Tuning the mean nearest-neighbour distance of ZnIn2O4 (Pnma) by pressure

For ZnIn2O4 (Pnma), the aim is a mean nearest-neighbour distance of 2.0075 Å within 0.0008 Å, reached by varying the pressure. The runs use SevenNet-0 in SevenNet 0.13.0. Runs can be carried out at 0, 1.5, 3, 4.5 and 6 GPa, and at no other setting.

The opening run is made at 0 GPa and gives 2.0223 Å.

Physical reasoning fixes the next step. The present value is too high, and pressure usually brings the atoms closer together, so the search continues with 1.5 GPa, giving 2.0194 Å.

A linear estimate from the last two results places the target near 7.7 GPa. The closest setting available, 6 GPa, yields 2.0070 Å.

This satisfies the tolerance, which concludes the search.